This section follows a search through 12 crystals of three elements for a Young's modulus of 52.4 GPa, with a tolerance of 10.0 GPa, where each candidate was calculated in turn with PET-OMAD-S in UPET 0.3.1.

Previous calculations supply the volume per atom for all candidates, listed in the table that follows.

```
candidate,structure,volume per atom (Å³)
AlGa3Bi4,R3m,31.758
Mg4Te3Se,Cm,31.385
ScTi6Mo,P-6m2,16.973
ScGaN2,R-3m,10.279
Bi2SO2,P-3m1,18.139
LuTlS2,R-3m,23.804
WMoO6,P2_1/m,13.942
YRh3B,Pm-3m,14.252
GaMo6As,Pm-3,14.783
WMo2O9,P-3m1,13.682
Zn3CdS4,P3m1,20.524
Zn4InAs3,P4/mmm,19.890
```

For crystals of three elements, previous results indicate that the Young's modulus is mostly lower when the volume per atom is larger, and the search made use of this. Starting with YRh3B, the calculation yields 220.5 GPa. Being too high, the result leads to LuTlS2, a candidate with a larger volume per atom of 23.804 Å³. Its calculation gives 48.9 GPa. The value is close enough to 52.4 GPa to identify this crystal as the one sought, after two runs.